### The band gap of ScTaSiGeO8 (I-4m2) as a function of the biaxial strain in the (001) plane

Which biaxial strain in the (001) plane brings the band gap of ScTaSiGeO8 (I-4m2) to 5.71 eV, within 0.01 eV, was established by successive B3LYP calculations with VASP 6.6.1. All calculations start from geometries that had been relaxed with r2SCAN. Calculations are available only at 0, +0.8, +1.6 and +2.4 %, so the search is confined to these settings.

The search begins at 0 %, where the value is 5.76 eV.

With the first run placed at one end of the range of settings and its result too high, the remaining candidates all lay on one side, and the following run, at +0.8 %, gave 5.71 eV. This is close enough to the target of 5.71 eV, and the search ended after two runs.